The goal is a linear thermal expansion coefficient at 300 K of 14.5 ×10⁻⁶/K, within 0.3 ×10⁻⁶/K, and the candidates are 9 crystals that contain palladium. Calculations with LDA in VASP are done for one candidate at a time.

The table below lists the bulk modulus of every candidate, taken from earlier calculations.

| candidate | bulk modulus (GPa) |
|---|---|
| Li2AlPd (F-43m) | 81 |
| Li2PdSb (F-43m) | 83 |
| CaPd (CsCl type) | 71 |
| LiPd2Sn (Heusler) | 139 |
| Be5Pd (F-43m) | 163 |
| MgPd (CsCl type) | 117 |
| AuPd (P4/mmm) | 212 |
| Pd3Pb (Cu3Au type) | 178 |
| BePd (CsCl type) | 207 |

For crystals that contain palladium, earlier results indicate that the linear thermal expansion coefficient at 300 K is mostly smaller where the bulk modulus is higher. The choice of candidates follows this trend.

The search begins with LiPd2Sn. Its linear thermal expansion coefficient at 300 K is 12.9 ×10⁻⁶/K. This is too low, so the next candidate has a lower bulk modulus: MgPd, whose bulk modulus is 117 GPa. It gives 14.0 ×10⁻⁶/K. Since the value is too low, the next choice is Li2PdSb, with a lower bulk modulus of 83 GPa. The result is 17.1 ×10⁻⁶/K. After three runs, the search ends without a match. The results so far, together with the rule that guided the search, place the wanted crystal at a bulk modulus between 83 GPa and 117 GPa. None of the remaining candidates falls in that range. The closest result was that of MgPd, at 14.0 ×10⁻⁶/K.